Finding the biaxial strain in the (111) plane that gives Fe7Ni (Im-3m) a target volume per atom

Using LAMMPS 22 Jul 2025 at the EAM level, we search for the biaxial strain in the (111) plane that brings the volume per atom of Fe7Ni (Im-3m) to 11.70 Å³ within 0.03 Å³. Runs are available at -1.6, -0.8, 0, +0.8 and +1.6 % and at no intermediate values.

At 0 %, the initial calculation yields 11.44 Å³. Because stretching a crystal usually gives it more volume, a result that is too low points to +1.6 % as the next setting. This run gives 11.72 Å³. Agreement with the target of 11.70 Å³ is within the tolerance, which concludes the search after two runs.